The target is a minimum direct gap of 1.393 eV for CaAg2S2 (P-3m1), with a tolerance of 0.020 eV. We vary the pressure and calculate each setting with r2SCAN in VASP 6.6.1. For this question the available settings are 0, 5, 10 and 20 GPa. Intermediate values cannot be run.

We start at 0 GPa and obtain 1.263 eV. Since the first run, at the very edge of the range, fell short of the target, the search could only move one way. The run at 10 GPa followed and returned 1.435 eV. The target lies between the results at 0 GPa and 10 GPa, so we try 5 GPa, which lies between them. It gives 1.358 eV. This search finds no suitable setting. The results for 5 GPa and 10 GPa lie on opposite sides of 1.393 eV, and neither is within the tolerance. The nearer is 5 GPa, at 1.358 eV. If the result changes linearly between them, the target corresponds to about 7.3 GPa.